Screening crystals of space group R-3m for a set band gap

The task is to find, among 10 crystals of space group R-3m, a crystal with a band gap of 0.46 eV give or take 0.10 eV. We work through the candidates one by one, using WC in SIESTA 5.4.2.

Earlier calculations give us a starting point: the formation energy of each candidate, shown in the table below.

| candidate | formation energy (eV/atom) |
|---|---|
| Zn2Al3InO8 | -2.5138 |
| Sr2Pt3O8 | -1.5037 |
| LiIn4F5 | -1.8080 |
| HfSn3S8 | -0.7356 |
| CoCu | 0.1481 |
| NiCuO2 | -0.7616 |
| Na4LiF5 | -2.8237 |
| ZnSnS2 | -0.6246 |
| ScAlN2 | -1.8810 |
| Si7Sn | 0.0756 |

Earlier results show that, for crystals of space group R-3m, the band gap is mostly smaller where the formation energy is higher. This is the rule we use to pick candidates.

First up is CoCu. Its band gap is 0.00 eV.

We are too low, which points to a crystal with a lower formation energy. With 0.0756 eV/atom, Si7Sn fits, and it gives 0.00 eV.

The result is below the target. We therefore move to a lower formation energy and try HfSn3S8 (-0.7356 eV/atom), which gives 0.48 eV.

With that, this crystal meets the target of 0.46 eV, and no further candidates need checking.